# Crystals that contain yttrium screened for effective hole mass

The search looks among 13 crystals that contain yttrium for one with an effective hole mass of 2.01 mₑ ± 0.06 mₑ. Candidates are calculated one by one with PBEsol in ABINIT.

The table below lists the minimum direct gap of every candidate, taken from earlier calculations.

```
candidate	structure	minimum direct gap (eV)
YTaO4	I4_1/a	4.73
YInO3	R3c	2.76
YAsO4	I4_1/a	3.99
YTaS4	P2/c	1.20
YAlN2	P3m1	2.39
YScGaN3	P3m1	1.73
YSc2InN4	C2/m	1.26
YAlO3	Imma	4.37
YAl2GaN4	P-42m	2.52
LiYO2	P6_3/mmc	3.37
YAlO3	cubic perovskite	3.43
YVO4	I4_1/a	2.80
YScGaN3	Imm2	1.56
```

Earlier results for crystals that contain yttrium show that those with a larger minimum direct gap mostly have a larger effective hole mass. This guides the choice of candidates.

First, YTaS4 is calculated. Its effective hole mass is 0.42 mₑ. Since the value is below the target, the next candidate has a larger minimum direct gap: YAsO4 at 3.99 eV, giving 1.81 mₑ. Joining the last two results by a straight line gives a minimum direct gap of roughly 4.39 eV. Among those left, YAlO3 (Imma) is nearest at 4.37 eV. It yields 1.00 mₑ. Against expectation, YAlO3 (Imma) moves the result away from the target. The minimum direct gap is therefore not the only factor, and further candidates follow. To bring the value up, YTaO4 is chosen for its larger minimum direct gap of 4.73 eV. It yields 1.96 mₑ. This value matches the target of 2.01 mₑ within the tolerance, so the search ends with this crystal.